# Searching among films with (10-10) faces for a given ionisation energy

Among 10 films with (10-10) faces, which one has an ionisation energy equal to 5.4 eV, to within 0.1 eV? We answer this by calculating the ionisation energy of candidates in turn, using r2SCAN in VASP. It should be borne in mind that the atomic positions and cell shapes come from a prior relaxation with PBEsol.

From earlier calculations, the band gap of each candidate is already known, as listed below.

| candidate | crystal structure | film | band gap (eV) |
|---|---|---|---|
| LuF3(10-10) | P-3m1 | 16.5 Å | 7.94 |
| GaN(10-10) | wurtzite | 8.3 Å | 1.99 |
| AlN(10-10) | wurtzite | 10.8 Å | 3.16 |
| BP(10-10) | wurtzite | 11.0 Å | 0.71 |
| Ga3As2P(10-10) | P6_3mc | 10.2 Å | 1.27 |
| SiGe5C6(10-10) | P31m | 14.3 Å | 0.38 |
| SiO2(10-10) | P3_221 | 11.4 Å | 3.17 |
| InP(10-10) | wurtzite | 7.2 Å | 1.54 |
| Sc2InN3(10-10) | P-3m1 | 11.2 Å | 0.43 |
| In3Sb2P(10-10) | – | 12 Å, P at the surface | 0.69 |

For films with (10-10) faces, earlier results indicate that the ionisation energy is mostly higher where the band gap is larger. We let this steer the search. We begin with Ga3As2P(10-10), and its ionisation energy is found to be 5.2 eV. Since the value is too low, we choose InP(10-10), with a larger band gap of 1.54 eV, and obtain 5.4 eV. This is the crystal we were looking for, so the search ends here.